Among 10 crystals that contain gold, one with a maximum zone-centre phonon frequency without LO shift of 105.6 cm⁻¹ to within 20.0 cm⁻¹ is sought. Each candidate in turn is calculated with MACE-MPA-0+D3(BJ) in MACE 0.3.16.

The search can draw on the mean atomic mass of each candidate, already known and given in the table below.

```
candidate           mean atomic mass (u)
AuBr (P4_2/ncm)                      138
AgAuS (Cmcm)                         112
Li7Au2N3 (R-3m)                       40
AgAuI2O8 (R3m)                        57
AlCd2AuTe4 (I-42m)                   120
LiIn2AuSe4 (I-4)                      94
NbAu3Se4 (P-43m)                     125
AuI (wurtzite)                       162
Al2Au2SeS3 (C2)                       78
NaLaAu4O8 (I-4)                       77
```

The choice of candidates rests on earlier results for crystals that contain gold: in these, a higher mean atomic mass usually comes with a lower maximum zone-centre phonon frequency without LO shift.

For AlCd2AuTe4, the first candidate, the calculated maximum zone-centre phonon frequency without LO shift is 283.3 cm⁻¹. Too high a result calls for a higher mean atomic mass. The choice falls on AuBr, whose mean atomic mass is 138 u, and it gives 243.3 cm⁻¹. The result is too high. The next candidate therefore has a higher mean atomic mass: AuI, at 162 u, which gives 111.5 cm⁻¹. This crystal meets the target, and the search ends after three runs.